We want to find the pressure at which MgCoAu (Amm2) has a mean nearest-neighbour distance of 2.5817 Å, to within 0.0020 Å, using PBE calculations in VASP 6.6.1. Calculations are available only at the following settings: 0, 2.5, 5 and 10 GPa.

Starting at 0 GPa, the result is 2.6039 Å. The value so far is too high. Since pressure usually brings the atoms closer together, the next setting to try is 2.5 GPa, which gives 2.5920 Å. From a linear estimate based on the last two runs, the target should be reached near 4.7 GPa. The closest setting we can use is 5 GPa, and it yields 2.5808 Å. This is within the tolerance, so the search ends here after three runs.